Identifying a crystal with a specified minimum direct gap among crystals that contain boron

A search was undertaken among 10 crystals that contain boron for a minimum direct gap of 1.135 eV, within 0.200 eV. Candidates are treated individually, with LDA in Quantum ESPRESSO. For each candidate, the mean nearest-neighbour distance has been determined in earlier calculations. These values are as follows.

| candidate | mean nearest-neighbour distance (Å) |
|---|---|
| ZrBN2Cl (I-4m2) | 1.78 |
| AlB5N6 (Cm) | 1.57 |
| Sc3BN4 (P3m1) | 1.87 |
| InBN2 (P3m1) | 1.69 |
| In7BAs2P6 (Pm) | 2.38 |
| Ga2BAs3 (P3m1) | 2.24 |
| InB2N3 (P3m1) | 1.61 |
| In3BP4 (P-43m) | 2.21 |
| BN (NiAs type) | 1.74 |
| HfBN2Cl (I-4m2) | 1.77 |

Earlier results for crystals that contain boron show that those with a larger mean nearest-neighbour distance mostly have a smaller minimum direct gap, and this guides the choice of candidates.

The first candidate is HfBN2Cl, whose minimum direct gap comes out as 3.172 eV. Since the value exceeds the target, the next candidate was chosen with a larger mean nearest-neighbour distance. This is In3BP4, at 2.21 Å, and the result was 0.999 eV. As this agrees with the target of 1.135 eV, the crystal in question is the one sought, found after two runs.